We want to find the biaxial strain in the (001) plane at which the volume per atom of MgZnO2 (I-42d) comes to 11.521 Å³, to within 0.006 Å³, and use LDA calculations in SIESTA 5.4.2 for this purpose. We cannot choose the setting freely, because runs are possible only at -0.75, 0, +0.75 and +1.5 %.

A first calculation at 0 % yields 11.568 Å³. Our current result is too high. We know from physics that stretching a crystal usually gives it more volume. This points to -0.75 % as the next setting, and the calculation gives 11.524 Å³. The result therefore meets the target of 11.521 Å³ within the tolerance, and we end the search.